The pressure at which the minimum direct gap of GaSe (P6_3/mmc) reaches 1.20 eV within 0.03 eV is sought. It is determined by PBEsol calculations with the unnamed plane-wave code. Calculations can be carried out only at 0, 1.8, 4.2 and 9 GPa.

The first run, at 0 GPa, gives 0.93 eV. With the end of the range already tried and found too low, the remaining settings all lay on one side. Of these, 1.8 GPa was chosen next. It gave 1.03 eV. A linear estimate from the last two runs puts the target near 4.9 GPa. At 4.2 GPa, the closest setting available, 1.21 eV is obtained. Since the target is reached within the tolerance, the search is complete.